Search of crystals that contain phosphorus for a target estimated Vickers hardness

Objective: identify which of 10 crystals that contain phosphorus has an estimated Vickers hardness of 4.46 GPa, within 0.10 GPa. The estimated Vickers hardness is calculated with PBE in the unnamed code, one candidate at a time.

For each candidate, formation energy is already available from earlier calculations:

| candidate | structure | formation energy (eV/atom) |
|---|---|---|
| Ga7Sb3AsP3 | R3 | -0.2648 |
| Al6Sb3As2P | Cm | -0.3015 |
| Al2AsP | R3m | -0.5554 |
| Al3InSb2P2 | Cm | -0.2900 |
| In4AsP3 | P-43m | -0.2366 |
| Ga6SbAs2P3 | C2 | -0.3246 |
| GaAlP2 | Pmn2_1 | -0.5333 |
| AlGaPN | Pmm2 | -0.4642 |
| InP | zinc blende | -0.2436 |
| AlIn3Sb2P2 | Cm | -0.1885 |

The choice of candidate follows a trend seen in earlier results for crystals that contain phosphorus. There, a higher formation energy mostly comes with a lower estimated Vickers hardness.

The first candidate is Al3InSb2P2, with an estimated Vickers hardness of 4.98 GPa.

The result is above the target, so the next candidate has a higher formation energy: InP, at -0.2436 eV/atom. It gives 4.72 GPa.

By a linear estimate from the last two results, the target lies at a formation energy near -0.1972 eV/atom. AlIn3Sb2P2, at -0.1885 eV/atom, is the closest remaining candidate and gives 4.00 GPa.

A straight line through the last two results places the target at a formation energy of about -0.2237 eV/atom. Of the remaining candidates, In4AsP3 is nearest, at -0.2366 eV/atom, and gives 4.46 GPa.

This crystal satisfies the requirement, so no further candidates are checked. Total: four runs.